At what strain along [0001] under uniaxial stress does the mean nearest-neighbour distance of Sc3Ga3In2 (P-6m2) reach 2.8736 Å, within 0.0006 Å? To be settled by LDA calculations in VASP. Possible settings for the runs: -1, 0, +1 and +2 % only.

Run 1, at 0 %, gives 2.8647 Å.

+2 % next, because the value is too low and stretching a crystal usually moves its atoms apart. Result: 2.8732 Å.

This is close enough to 2.8736 Å, so the search ends here, after two runs.